There are 15 crystals that contain beryllium to choose from. We want an effective electron mass of 0.732 mₑ, with a tolerance of 0.010 mₑ. The unnamed code computes one candidate at a time with r2SCAN.

The band gap of every candidate is known from earlier calculations. It is shown below.

```
candidate         structure  band gap (eV)
Be3HgTe2S2              R3m           1.18
BeSeO4                  I-4           5.19
MgBeC          half-Heusler           1.28
ZnBe2CdTe2Se2            Cm           1.83
Zn3BeSeS3               R3m           2.94
BeSn2Pb3Te6            C2/m           0.32
Mg3Be2CdTe6              Cm           2.71
BeAlGaO4             P2_1/m           4.24
ZnBe2CdSe4               Cm           2.41
ZnBe3SeS3               R3m           2.02
Be3CdTe2S2              R3m           1.81
BeCu2GeTeSe3             P1           0.38
MgBe3Te2S2              R3m           2.09
BaBe3O4               P-62c           4.80
Li2BeSnS4               I-4           3.04
```

We limit the rule to crystals that contain beryllium. For these, earlier results show that a larger band gap mostly means a larger effective electron mass. The next candidate is chosen accordingly. The first calculation is for Be3CdTe2S2. It yields 0.295 mₑ. This is too low. So a crystal with a larger band gap comes next. That is BeSeO4, with a band gap of 5.19 eV. It gives 0.733 mₑ. That is the crystal we wanted. The search took two runs.